This section searches 8 crystals that contain nitrogen for one with an effective hole mass of 1.06 mₑ, within 0.03 mₑ, calculating one candidate at a time with MS2 in VASP. All calculations use structures relaxed beforehand with r2SCAN. For each candidate, earlier calculations provide the band gap:

| candidate | band gap (eV) |
|---|---|
| Hf3Si3N8 (P31c) | 2.54 |
| YScBN3 (C2/m) | 0.59 |
| AlGaIn6N8 (Cm) | 0.31 |
| Ge3Sn3N8 (R-3m) | 0.72 |
| Sc5Al2N7 (C2/m) | 0.71 |
| YSc4N5 (I4/m) | 0.33 |
| LaHfNO2 (Pmma) | 1.45 |
| Si3Ge3N8 (P31c) | 3.92 |

Since earlier results for crystals that contain nitrogen show a larger effective hole mass mostly where the band gap is larger, the candidates are chosen with this in mind.

The search begins with Ge3Sn3N8, which gives 0.68 mₑ. For LaHfNO2, chosen for its larger band gap of 1.45 eV after a result that was too low, the calculation gives 0.61 mₑ. With LaHfNO2, the result moved away from the target, so factors other than the band gap play a part. The search goes on. Since the result is too low, the next candidate has a larger band gap. Hf3Si3N8, with 2.54 eV, gives 1.07 mₑ. With this crystal found, the search is complete after three runs.